The task is to identify which of 14 crystals that contain silicon has a volume per atom of 11.6 Å³, within 0.3 Å³. The volume per atom is calculated for one candidate at a time with LDA in VASP. Known values of the mean atomic mass for the candidates are as follows.

```
candidate,mean atomic mass (u)
SiS2 (rutile),30.74
Si2CO6 (C2),18.24
Ga2PdSi2 (P-3m1),60.41
CoSi (CsCl type),43.51
HfTiSi2 (Pmmm),70.63
Nb2Cr2SiC3 (P3m1),44.24
PdPtRuSi3 (P4mm),81.14
Ti2Pt2SiGe (P-4m2),97.77
Ti3NbSi2Ge2 (Pmmm),54.74
Ti5TaSi2C4 (P-3m1),43.71
Ni2SiGe (P2_1),54.53
HfSiGePbO8 (P-1),51.20
Si2SnCO8 (Pmmm),26.24
ZrSi4GeN8 (R3m),27.73
```

Among crystals that contain silicon, a higher mean atomic mass has in earlier results mostly gone with a larger volume per atom. The choice of candidates is guided accordingly.

The search begins with Nb2Cr2SiC3. Its volume per atom is calculated as 10.7 Å³. The result lies below the target, so HfSiGePbO8 is taken next because of its higher mean atomic mass of 51.20 u. It gives 10.6 Å³. The result for HfSiGePbO8 moved away from the target, contrary to the rule of thumb. This indicates that the mean atomic mass is not the sole factor. The search continues. To raise the result, the next crystal has a higher mean atomic mass: Ga2PdSi2, at 60.41 u. Its calculation gives 16.8 Å³. Drawing a straight line through the two most recent results gives a mean atomic mass of roughly 52.69 u. Among those left, Ni2SiGe (54.53 u) is nearest and yields 11.6 Å³. This crystal matches the target of 11.6 Å³ within the tolerance. The search ends after four runs.